## Finding a crystal with a set shear modulus among crystals that contain zirconium

The task is to find, among 9 crystals that contain zirconium, a crystal whose shear modulus is 37.7 GPa to within 5.0 GPa. Each candidate is calculated separately using UPET 0.3.1 with PET-OMat-S.

Before choosing, I collected the formation energy of each candidate from earlier calculations, as shown in the following table.

```
candidate   structure  formation energy (eV/atom)
Li5Zr2           R-3m                        0.36
ZrHfN2       I4_1/amd                       -1.82
CaZrNi10       P6/mmm                       -0.19
ZrSi5N8          R-3m                       -0.87
ZrHf3Si3Ge         Pm                       -0.79
Zr2ZnPd        P4/mmm                       -0.43
ZrZnCu2Se4       Aem2                       -0.58
YZrPt4          F-43m                       -0.94
ZrNbZn2          Amm2                       -0.10
```

For crystals that contain zirconium, the shear modulus is mostly lower where the formation energy is higher, according to earlier results. This guided my choice.

Starting with ZrHfN2, I get 133.1 GPa for the shear modulus. The value is above the target. I therefore chose ZrHf3Si3Ge, with its higher formation energy of -0.79 eV/atom, and got 82.8 GPa. Drawing a straight line through the two latest results suggests a formation energy of roughly 0.13 eV/atom. The closest remaining crystal is Li5Zr2, at 0.36 eV/atom, which yields 12.5 GPa. A straight line through the last two results puts the target at a formation energy of about -0.05 eV/atom. Of the remaining candidates, ZrNbZn2 comes nearest (-0.10 eV/atom), and it gives 37.8 GPa. With 37.8 GPa for ZrNbZn2, the target of 37.7 GPa is met. In all I made four runs.